Out of 12 crystals that contain ruthenium, we look for one with a density of 10.31 g/cm³, within 0.50 g/cm³, and compute the density one candidate at a time with PBE in the unnamed plane-wave code. We already know the mean atomic mass of every candidate, so we list it here:

| candidate | structure | mean atomic mass (u) |
|---|---|---|
| Ni2Ru | antifluorite | 73 |
| RuSn | WC type | 110 |
| PdRu5Si | P4/mmm | 91 |
| RuSi4 | R-3m | 43 |
| Ru2Mo | cubic Laves | 99 |
| Al10Ni4Pd4PtRu | Pm | 61 |
| Ta2Ru | I4/mmm | 154 |
| InRuS3 | R3m | 62 |
| RuWO4 | C2/m | 58 |
| Ir4Ru | P6_3/mmc | 174 |
| K3RuW | P-6m2 | 80 |
| NaRu | zinc blende | 62 |

For crystals that contain ruthenium, earlier results tell us something useful: when the mean atomic mass is higher, the density is mostly higher too. So we let the mean atomic mass steer the search. Our first calculation, for K3RuW, gives a density of 3.17 g/cm³. The result is below the target, so we go for a higher mean atomic mass. With Ta2Ru, at 154 u, we get 15.31 g/cm³. If we draw a straight line through the last two points, the target sits near a mean atomic mass of 124 u. The closest remaining candidate is RuSn, at 110 u, and it gives 10.17 g/cm³. That matches what we want, so this crystal is our answer.